We look for the pressure that brings the lattice parameter c of Ta5NbN6 (R3) to 18.073 Å within 0.003 Å, using PBEsol in VASP. Runs are possible at 0, 3, 6, 9 and 12 GPa, and at no other setting.

The search begins at 0 GPa, which gives 18.131 Å.

We know that pressure usually shortens the lattice parameters. With the current value too high, this points to 3 GPa, which yields 18.110 Å.

Through the last two results, a straight line hits the target near 8.3 GPa. At 9 GPa, the nearest setting we can use, we get 18.082 Å.

The last two runs, joined by a straight line, reach the target near 10.9 GPa. The run at 12 GPa, the nearest setting, returns 18.067 Å.

Neither 9 GPa nor 12 GPa gives a result within the tolerance, although the target 18.073 Å lies between them and no setting exists in between. The best available choice is 12 GPa, with 18.067 Å. A linear estimate puts the target near 10.8 GPa.

The following table collects the runs in the sequence in which they are carried out.

```
pressure (GPa)   c (Å)
0               18.131
3               18.110
9               18.082
12              18.067
```